Finding the biaxial strain in the (001) plane at which the density of SiO2 (rutile) is 4.196 g/cm³, within 0.005 g/cm³, took several PBE calculations in VASP 6.6.1, which I describe below. The settings open to us are -1.5, -1, -0.5 and 0 %, and no other values can be run.

At -1.5 %, the first calculation came out at 4.226 g/cm³. Since the value was too high and stretching a crystal usually lowers its density, the sensible next step was -0.5 %. It gave 4.164 g/cm³. On a straight line through the previous two points the target falls at about -1.02 %. Taking the nearest setting, -1 %, gave 4.195 g/cm³. Since this lies within the tolerance, the search was complete after three runs.